Among 14 crystals of space group Cm, one is sought whose shear modulus is 95.06 GPa, within 3.00 GPa. Each candidate is calculated in turn, using PET-MAD-S 1.6 in UPET 0.3.1. For each candidate, the volume per atom is already known from earlier calculations. The following table gives these values.

```
candidate	volume per atom (Å³)
Si9Ge5	21.0
MgZnH3F	9.9
YAlIn2N4	14.7
Hg4Te2SeS	31.6
Ga2InAsN2	15.9
In2SbP	30.0
YSc4Al2InN8	13.9
Sc3GaIn2N6	14.1
ZnCd3Te2SeS	29.3
Ga5InN6	12.0
AlGa2In3Sb6	32.0
Au4Pb2SbAsP2	24.5
Sc3AlGa3N7	10.1
Si10SnC	19.3
```

Earlier results for crystals of space group Cm show that those with a larger volume per atom mostly have a lower shear modulus. This guides the choice.

The first candidate is Sc3AlGa3N7. Its shear modulus comes out as 133.36 GPa. The result is too high. The next candidate is Si10SnC, with a larger volume per atom of 19.3 Å³. It gives 56.72 GPa. A straight line through the last two results puts the target at a volume per atom of about 14.7 Å³. Of the candidates left, YAlIn2N4 comes nearest, at 14.7 Å³. It gives 51.43 GPa. For YAlIn2N4, the value moved away from the target, against the rule. The volume per atom alone does not decide the result. The search continues. To bring the result up, we pick a crystal with a smaller volume per atom, namely Ga5InN6 at 12.0 Å³. The calculation gives 96.88 GPa. The value is close enough to 95.06 GPa. This crystal is therefore the answer.